The search looks for the share of Ge replaced by Si that brings the formation energy of Ge3N4 (P6_3/m) to −0.93 eV/atom within 0.05 eV/atom, using PBE calculations in VASP. Each run must use one of the following settings: 0, 33.3, 50, 83.3 and 100 %.

The first run, at 0 %, gives −0.04 eV/atom. Result of the first run, at the edge of the range: too high. The search therefore moves to the only side left and runs 33.3 %, obtaining −0.38 eV/atom. From a straight line through the last two results, the target lies near 87 %. At 83.3 %, the closest available setting, the result is −0.91 eV/atom. With this result inside the tolerance, the search for −0.93 eV/atom is complete.